Searching films that contain phosphorus for a chosen work function

Calculations with PBEsol in VASP 6.6.1 search 13 films that contain phosphorus for a work function of 5.054 eV, within 0.050 eV, one candidate at a time.

Earlier calculations give the mean nearest-neighbour distance of each candidate, as the table below lists.

| candidate | crystal structure | film | mean nearest-neighbour distance (Å) |
|---|---|---|---|
| ZrNiP2(100) | P4/nmm | 7.2 Å | 2.3682 |
| MoP(11-20) | WC type | 6.4 Å | 2.3920 |
| Nb6AsP5(010) | Imm2 | 15.0 Å | 2.4843 |
| P3N5(100) | Imm2 | 3.9 Å | 1.5813 |
| WP2(010) | Cmc2_1 | 16.7 Å | 2.2715 |
| CsMn2P2(101) | I4/mmm | 3.6 Å | 2.4553 |
| CoP(001) | Pnma | 8.2 Å | 2.1769 |
| TaP2(100) | C2/m | 15.4 Å | 2.4193 |
| LuNiP(110) | half-Heusler | 10.2 Å | 2.4299 |
| CaFe2AsP(100) | I4mm | 3.9 Å | 2.3345 |
| Ru2AsP(100) | Pmn2_1 | 6.4 Å | 2.3149 |
| MoP4(001) | C2/c | 5.4 Å | 2.2252 |
| HfMoP2(010) | Imm2 | 8.6 Å | 2.4553 |

Earlier results for films that contain phosphorus show that those with a larger mean nearest-neighbour distance mostly have a smaller work function, and this guides the choice of the next candidate. The search starts with MoP(11-20), whose work function comes out at 4.611 eV. The result falls short of the target. We turn to a crystal with a smaller mean nearest-neighbour distance, CoP(001) with 2.1769 Å, and obtain 5.125 eV. The last two results, joined by a straight line, reach the target at a mean nearest-neighbour distance of about 2.2066 Å. Next comes MoP4(001), the closest left at 2.2252 Å, which gives 5.045 eV. The search therefore ends with this crystal, after three runs.